Tuning the density of Ba2LaNbO6 (C2/m) by biaxial strain in the (010) plane

Which biaxial strain in the (010) plane gives Ba2LaNbO6 (C2/m) a density of 6.31 g/cm³, to within 0.01 g/cm³? Calculations with r2SCAN in the unnamed plane-wave code are used to find out. Consider only -2.4, -1.6, -0.8 and 0 %, since runs at any other setting are not possible here.

The first run, at 0 %, gives 6.18 g/cm³. The value so far is too low. Since stretching a crystal usually lowers its density, the next setting is -0.8 %. It gives 6.24 g/cm³. From the last two runs, a linear estimate gives -1.73 %. The run at the nearest setting, -1.6 %, yields 6.29 g/cm³. We proceed further, to -2.4 %, because the previous step fell short. It gives 6.35 g/cm³. The target 6.31 g/cm³ is bracketed by the adjacent settings -2.4 % and -1.6 %, but no setting gives a result within the tolerance. Of the two, -1.6 % is closer, at 6.29 g/cm³. A linear estimate places the target at about -1.87 %.

The following table lists each run in turn, from first to last.

```
strain (%)  density (g/cm³)
0                      6.18
-0.8                   6.24
-1.6                   6.29
-2.4                   6.35
```